At which biaxial strain in the (100) plane does the density of TiNbVN3 (Imm2) reach 6.435 g/cm³, within 0.020 g/cm³? Calculations with MACE-MPA-0 in MACE answer this. We can compute results at 0, +1.5, +3 and +4.5 %, and at no other setting.

A first run at 0 % gives 6.673 g/cm³. The value so far is too high. It is known that stretching a crystal usually lowers its density. The next run therefore used +1.5 % and gave 6.561 g/cm³. The last two runs suggest, on a straight line, about +3.2 %. So the next run is at +3 %, the nearest setting. It gives 6.447 g/cm³. This is within the tolerance, and the search ends.